Problem: find the strain along [11-20] under uniaxial stress for which the mean nearest-neighbour distance of GaN (wurtzite) equals 1.9653 Å within a tolerance of 0.0005 Å. Calculations use MACE-MPA-0 in MACE. Consider only -1.2, 0, +1.2 and +2.4 %, since runs at any other setting are not possible here.

At 0 %, the calculation yields 1.9621 Å. The value so far is too low. Since stretching a crystal usually moves its atoms apart, the next setting is +2.4 %. It gives 1.9654 Å.

This lies within the tolerance, and the search ends. Interpolated between the runs, the setting for exactly 1.9653 Å is about +2.33 %.